### The volume per atom of La2MnSnO6 (C2/m) as a function of strain along [100] under uniaxial stress

At which strain along [100] under uniaxial stress does the volume per atom of La2MnSnO6 (C2/m) reach 13.22 Å³, within 0.01 Å³? Calculations with PBEsol in VASP 6.6.1 are used to answer this. Calculations are available at -2, -1, 0, +1 and +2 % and at no other settings.

Starting at 0 % gives a value of 13.27 Å³. With the current result too high, the next step follows from the fact that stretching a crystal usually gives it more volume. That step is -2 %, and its value is 13.17 Å³. Fitting a straight line to the last two runs gives an estimate of about -1.0 % for the target. With -1 % as the nearest available setting, the result is 13.22 Å³. The run at -1 % gives 13.22 Å³, which meets the target. In all, three runs were needed.